**The pressure at which ZnCdSeS (P3m1) has the wanted lattice parameter a**

Goal: find the pressure at which ZnCdSeS (P3m1) has a lattice parameter a of 3.92 Å (±0.01 Å). All runs used PBEsol in VASP 6.6.1. Runs are only available at 0, 2, 4 and 6 GPa.

First run at 0 GPa, result 4.01 Å.
Pressure usually shortens the lattice parameters. With the current value too high, that points to 4 GPa, and the run there gives 3.92 Å.
Close enough to 3.92 Å, so that ends the search after two runs.